Calculations with PBE in CP2K, made for one candidate at a time, are used to identify which of 8 crystals that contain cadmium has a formation energy of -1.4156 eV/atom, within 0.0500 eV/atom. For each candidate, the volume per atom is known from earlier calculations and is given here.

```
candidate   structure  volume per atom (Å³)
Cd4SeS3          C2/m                  21.9
MgZn4CdO6          C2                  13.2
Al2Cd3O6          R3m                  13.0
Cd2HgSeS2        Imm2                  27.8
Cd6Te3Se2S         C2                  26.6
CdHgTeS            P2                  28.6
LiCdAsO4          I-4                  15.1
CdF2         fluorite                  13.9
```

Earlier results for crystals that contain cadmium show that those with a larger volume per atom mostly have a higher formation energy, and this guides the choice.

1. The search starts with Al2Cd3O6, whose formation energy is found to be -1.6579 eV/atom.
2. A larger volume per atom is needed after this low result, and LiCdAsO4, at 15.1 Å³, is calculated next, giving -1.4046 eV/atom.

With this value inside the tolerance, the search is complete after two runs.